LDA calculations in CP2K are used to find the biaxial strain in the (001) plane at which CaSn3Se2S2 (P4/mmm) has a density of 5.19 g/cm³, to within 0.02 g/cm³. Only the settings -2, -1, 0, +1 and +2 % are open for runs.

The first run, at 0 %, gives 5.30 g/cm³. The value so far is too high. Since stretching a crystal usually lowers its density, the next setting is +2 %, which gives 5.11 g/cm³. On a straight line through the last two runs, the target falls at about +1.2 %. The run at +1 %, closest to that, gives 5.20 g/cm³. This is within the tolerance, so the search ends.